## Target ionisation energy within a set of films that contain arsenic

The task is to find, among 13 films that contain arsenic, one with an ionisation energy of 5.21 eV within 0.05 eV. The ionisation energy is calculated with PBE+D3(BJ) in Quantum ESPRESSO 7.5, candidate by candidate. Relaxation of the structures was done earlier, with PBEsol.

The table lists the band gap of each candidate as obtained in earlier calculations.

| candidate | crystal structure | film | band gap (eV) |
|---|---|---|---|
| InBAsP(100) | Pmn2_1 | 7.4 Å | 1.120 |
| BaZn2As2(101) | I4/mmm | 11.7 Å | 0.393 |
| InAs(110) | – | 9 Å, As at the surface | 0.861 |
| In3As2N(100) | Imm2 | 8.0 Å | 0.785 |
| Al3AsP2(100) | Imm2 | 7.8 Å | 1.278 |
| BAs(110) | zinc blende | 6.8 Å | 0.441 |
| Al2AsP(11-20) | R3m | 3.9 Å | 2.064 |
| In2AsP(11-20) | R3m | 8.5 Å | 1.079 |
| In2SbAs(110) | – | 9 Å, Sb at the surface | 0.635 |
| Al2GaAs2P(11-20) | P3m1 | 7.9 Å | 1.119 |
| AlGaSbAs(11-20) | R3m | 8.3 Å | 0.801 |
| BaSrZnAs2(11-20) | P3m1 | 8.7 Å | 0.905 |
| AlIn2Sb2As(11-20) | P3m1 | 11.1 Å | 0.717 |

Earlier results show that for films that contain arsenic the band gap and the ionisation energy mostly rise together: a larger band gap, a higher ionisation energy. The choice follows this rule.

1. Al2AsP(11-20) comes first and gives 5.82 eV.
2. The result is above the target, so the next candidate has a smaller band gap. InBAsP(100), at 1.120 eV, gives 5.17 eV.

This is the crystal that was looked for, and the search ends.